We screen 13 crystals that contain aluminium for a minimum direct gap of 0.5 eV, within 0.1 eV, calculating one candidate after another with PBE in Elk 10.4.9. The underlying structures come from a prior relaxation with PBEsol. Each candidate's mean atomic mass is already available, as listed below.

| candidate | mean atomic mass (u) |
|---|---|
| YAl3N4 (Pm-3m) | 28.2 |
| Al3InSb2As2 (P-4m2) | 73.6 |
| ScAl2InN4 (Pm) | 33.7 |
| AlInP2 (Cm) | 50.9 |
| ScAlP2 (P3m1) | 33.5 |
| AlGaIn2O6 (R3) | 42.2 |
| InAlN2 (P4/mmm) | 42.5 |
| ScAlN2 (R-3m) | 25.0 |
| Al2AsP (Pmn2_1) | 40.0 |
| GaAlN2 (P-4m2) | 31.2 |
| AlIn2P3 (I-4m2) | 58.3 |
| InAlSb2 (P-4m2) | 96.3 |
| AlN (P6_3/mmc) | 20.5 |

Earlier results for crystals that contain aluminium show that those with a higher mean atomic mass mostly have a smaller minimum direct gap, which guides the choice.

The minimum direct gap of InAlN2, the first candidate, comes out as 2.4 eV.

The value is above the target. A candidate with a higher mean atomic mass, InAlSb2 at 96.3 u, gives 0.5 eV.

This lies within tolerance, so this crystal is the one sought.